Using PBEsol in GPAW 26.7.0, the maximum zone-centre phonon frequency without LO shift is calculated for candidates from 10 crystals of space group P4/mmm in turn until one lies within 9.0 cm⁻¹ of 234.8 cm⁻¹. For each candidate, the mean nearest-neighbour distance from earlier calculations is given below.

```
candidate	mean nearest-neighbour distance (Å)
MnZn2Au	2.6380
RbAgCl2	2.9857
Al2Rh	2.5360
CdPbSeS	2.8651
Ba2TiPbO6	2.1784
PbSb	3.0955
TiTaW2Mo4	2.7241
NiRuGe2	2.5512
ZrHfSiGe	2.6792
TiVGe2	2.5184
```

The candidates are crystals of space group P4/mmm. For such crystals of space group P4/mmm, earlier results link a larger mean nearest-neighbour distance with a lower maximum zone-centre phonon frequency without LO shift in most cases. The choice relies on this link. The first calculation, for TiTaW2Mo4, yields a maximum zone-centre phonon frequency without LO shift of 297.4 cm⁻¹. Above target. Next is RbAgCl2, chosen for its larger mean nearest-neighbour distance (2.9857 Å), with the result 233.4 cm⁻¹. With this result the target of 234.8 cm⁻¹ is met, and the search stops after two runs.